The biaxial strain in the (10-10) plane at which ZnHgSeS (P3m1) reaches a target mean nearest-neighbour distance

We ask at which biaxial strain in the (10-10) plane the mean nearest-neighbour distance of ZnHgSeS (P3m1) reaches 2.3958 Å, within 0.0020 Å. We answer this with PBEsol calculations in VASP. Calculations are available only at -4.5, -3, -1.5 and 0 %.

The first run, at -4.5 %, gives 2.3740 Å. The current result is too low. It is known that stretching a crystal usually moves its atoms apart. This points to -3 %, which yields 2.3839 Å.

A straight line through the last two runs reaches the target near -1.2 %. The nearest available setting is -1.5 %. It gives 2.3956 Å. The result 2.3956 Å at -1.5 % lies within the tolerance. The search ends after three runs.